**Target ionisation energy among films with (11-20) faces**

Search over 12 films with (11-20) faces for an ionisation energy of 4.631 eV within 0.050 eV. Method: PBEsol in the unnamed plane-wave code, one candidate per run. The table lists the band gap of every candidate, as known from earlier calculations.

```
candidate           crystal structure    film  band gap (eV)
Al4GaSb5(11-20)                   R3m   8.7 Å          0.622
Al4Sb3As(11-20)                   R3m   4.3 Å          1.481
ZnSe(11-20)                       R3m   4.0 Å          2.594
Al3Ga2SbAs4(11-20)                R3m   8.1 Å          0.852
TlBiTe2(11-20)                   R-3m   9.0 Å          0.581
InCuO2(11-20)                     R3m   3.4 Å          0.833
GaAlAs2(11-20)                   P3m1   4.0 Å          1.870
InF3(11-20)                      R-3c  13.5 Å          2.856
Ga3SbAsP(11-20)                  P3m1   6.1 Å          0.160
ZnCd2HgO4(11-20)                 P3m1   3.5 Å          1.318
ZnTe(11-20)                    P6_422   5.0 Å          1.023
AlGa2In2As5(11-20)                R3m   8.3 Å          1.038
```

Among films with (11-20) faces, a larger band gap has mostly gone with a higher ionisation energy in earlier results, and the choice follows this.

The first run, for GaAlAs2(11-20), gives 5.653 eV. Above the target, so a smaller band gap is needed: ZnCd2HgO4(11-20), at 1.318 eV, gives 5.501 eV. The result is too high. InCuO2(11-20), with the smaller band gap of 0.833 eV, follows and gives 5.168 eV. Too high, hence TlBiTe2(11-20), with band gap 0.581 eV, which is smaller. It gives 4.486 eV. The last two results, joined by a straight line, point to a band gap near 0.635 eV. Al4GaSb5(11-20), at 0.622 eV, comes nearest and gives 4.821 eV. Result: none found. The results so far and the search rule place the wanted band gap between 0.581 eV and 0.622 eV, but no untried candidate lies in that range. Closest: TlBiTe2(11-20), with 4.486 eV.